### Which strain along [110] under uniaxial stress gives Ta3NbRu4 (I4/mmm) the wanted density

The question was at which strain along [110] under uniaxial stress the density of Ta3NbRu4 (I4/mmm) reached 13.930 g/cm³, within 0.009 g/cm³. We answered it with PBEsol calculations in VASP. Runs were possible only at -1.6, -0.8, 0, +0.8 and +1.6 %.

A first run at +1.6 % came out at 13.806 g/cm³.

So far the result was too low. It is known that stretching a crystal usually lowers its density. That pointed to 0 % as the next setting. The run gave 13.888 g/cm³.

A straight line through the last two runs reached the target at about -0.82 %. The nearest available setting was -0.8 %. It gave 13.933 g/cm³.

This lay within the tolerance of the target, so we stopped.